The share of Mo replaced by Ru at which the density of Mo (bcc) attains 10.739 g/cm³, within 0.080 g/cm³, was located by means of RPBE calculations in GPAW 26.7.0. Runs are available at 0, 25, 50, 75 and 100 % and at no other settings.

An initial calculation at 100 % returned 11.645 g/cm³.

An extreme setting was used for the first run, and its value exceeded the target. The remaining candidates therefore all lay to one side of it. Moving to 50 % gave 10.727 g/cm³. With this value inside the tolerance, the search was concluded.